Here we're looking for the pressure that gives Al3Pt2 (P-3m1) a lattice parameter c of 5.151 Å, within 0.008 Å. The calculations are done with MEAM in LAMMPS. The runs are limited to 0, 4, 8, 12 and 16 GPa, with nothing in between.

Starting at 0 GPa, we get 5.164 Å. So far the result is too high. The physics helps here: pressure usually shortens the lattice parameters. Following that, we pick 4 GPa, which comes out at 5.126 Å. The target of 5.151 Å lies between the results for 0 GPa and 4 GPa, which are neighbouring settings, but neither one is within the tolerance. The closer of the two is 0 GPa, at 5.164 Å. A straight line between the two results would hit the target at about 1.4 GPa.